For Mo2TeSe2S (P3m1), we search for the biaxial strain in the (0001) plane that brings the density to 6.92 g/cm³, allowing a deviation of 0.01 g/cm³. All runs use LDA in CP2K 2026.2. Only the following settings are available for runs: 0, +0.5, +1 and +1.5 %.

The first run, at 0 %, gives 7.02 g/cm³.

The value so far is too high. Since stretching a crystal usually lowers its density, the next setting should be +1 %. The run at +1 % gives 6.91 g/cm³. This result is close enough to the target of 6.92 g/cm³, and we stop here after two runs.